## Which biaxial strain in the (001) plane brings MnGaCu2Te4 (I-4) to the target in-plane stress?

At which biaxial strain in the (001) plane does the in-plane stress of MnGaCu2Te4 (I-4) come to -0.366 GPa, within 0.070 GPa? We answer this with PET-OMat-S calculations in UPET. The workflow supports runs at -1.6, -0.8, +0.8 and +1.6 % and at no other settings.

We start at +1.6 %, which gives 0.682 GPa. The value so far is too high. Since more stretching needs more tensile stress, the next setting to try is +0.8 %, which gave 0.343 GPa. The linear estimate from the last two runs is about -0.87 %. The nearest setting we can use is -0.8 %, and it gives -0.331 GPa. That falls within the tolerance, which finishes the search after three runs.